To find which of 13 crystals that contain carbon reaches an elastic constant C33 of 95.37 GPa within 20.00 GPa, calculations with PET-OMat-S in UPET 0.3.1 are made candidate by candidate.

The formation energy of each candidate is known from earlier calculations and is listed below.

```
candidate   structure  formation energy (eV/atom)
Hf2VC3         I4/mmm                      -0.710
Si3Ge2C          P3m1                       0.321
GePb4C3         P-4m2                       1.205
Ti4VC5           R-3m                      -0.799
VInSnC           P3m1                       0.677
ScTaC2       P6_3/mmc                      -0.567
NbSi2C3         I-4m2                       0.063
Zr2Nb2CrC5       R-3m                      -0.520
Ta3Al4C6         R-3m                      -0.318
Ta2SiC           R-3m                      -0.392
Si3C             P3m1                       0.269
CaV2C2           P4mm                      -0.166
HfWCN            P3m1                      -0.694
```

Among crystals that contain carbon, a higher formation energy has mostly gone with a lower elastic constant C33 in earlier results, and this guides the search.

1. The search starts with Si3C, which gives 306.61 GPa.
2. Since the result is too high, the next candidate has a higher formation energy. This is GePb4C3, at 1.205 eV/atom, and it gives 86.36 GPa.

Since this is within the tolerance of the target value, this crystal is the one that was looked for, found after two runs.